Among 9 films with (001) faces, I looked for one with an electron affinity of 4.71 eV to within 0.10 eV, running PBE in SIESTA on one candidate after the other.

Earlier calculations already provide the band gap of all candidates:

| candidate | crystal structure | film | band gap (eV) |
|---|---|---|---|
| SnO2(001) | – | 8 Å, Sn at the surface | 0.250 |
| HfTiO4(001) | P2/c | 10.2 Å | 2.156 |
| BaWO4(001) | I4_1/a | 6.5 Å | 4.549 |
| CsI(001) | rock salt | 11.7 Å | 4.125 |
| TiCu4S4(001) | I-42m | 16.0 Å | 1.018 |
| Ta2ZnO6(001) | C2 | 11.7 Å | 3.898 |
| MgTiN2(001) | Pnma | 10.7 Å | 1.225 |
| AlPO4(001) | P2_1 | 9.0 Å | 3.769 |
| SiGeO4(001) | P2_1 | 14.3 Å | 2.580 |

Among films with (001) faces, a larger band gap has mostly gone with a smaller electron affinity in earlier results, so the next candidate is chosen accordingly.

For HfTiO4(001), the first candidate, the result is 3.69 eV. To bring the value up, the next candidate has a smaller band gap: MgTiN2(001) (1.225 eV). The result is 2.56 eV. This run on MgTiN2(001) did not follow the expected trend, so the band gap is not the only thing that counts. The search continues. Since the value falls short, a candidate with a smaller band gap comes next. That is SnO2(001) (0.250 eV), which gives 6.02 eV. The straight line through the two most recent results crosses the target at a band gap of about 0.619 eV. TiCu4S4(001), at 1.018 eV, is the closest candidate left and gives 4.70 eV. That is within the tolerance, so this crystal is the one being looked for.